Finding the strain along [001] under uniaxial stress that gives Si3GeO8 (C2/m) a chosen volume per atom

The question here is at which strain along [001] under uniaxial stress the volume per atom of Si3GeO8 (C2/m) reaches 8.383 Å³, within 0.005 Å³. We answer it with PBEsol calculations in CP2K. The available settings are limited to -1, 0, +1 and +2 %.

Our first try is at -1 %, which gives 8.348 Å³.

Our current value is too low, and stretching a crystal usually gives it more volume. The search therefore moves to 0 %, which gives 8.384 Å³.

This lies within the tolerance around the target of 8.383 Å³, and the search stops after two runs.